### Search among crystals that contain scandium for a set elastic constant C33

The task is to find an elastic constant C33 of 443 GPa, within 10 GPa, among 10 crystals that contain scandium. Candidates are calculated one at a time using PBEsol in VASP. Known values of the mean nearest-neighbour distance, from earlier calculations, are as follows:

```
candidate           mean nearest-neighbour distance (Å)
ScCuS2 (I-42d)                                    2.329
Ba2ScTaO6 (P4/mmm)                                2.183
ScGaCu2O4 (R-3m)                                  1.884
ScGa2InO6 (P3m1)                                  2.015
ScAu (CsCl type)                                  2.907
ScAuO2 (R-3m)                                     2.049
ScAl3C3 (P6_3/mmc)                                2.060
Sc2GeTe (R-3m)                                    2.768
ScAuS2 (R-3m)                                     2.342
Sr2ScTaO6 (P4/mmm)                                2.129
```

Among crystals that contain scandium, a larger mean nearest-neighbour distance has mostly gone with a lower elastic constant C33 in earlier results, and the search uses this as a guide. Starting with ScAl3C3, we obtain 314 GPa. To raise the value, the next candidate has a smaller mean nearest-neighbour distance. This is ScGaCu2O4 at 1.884 Å, giving 440 GPa. The result is close enough to 443 GPa, and this crystal completes the search.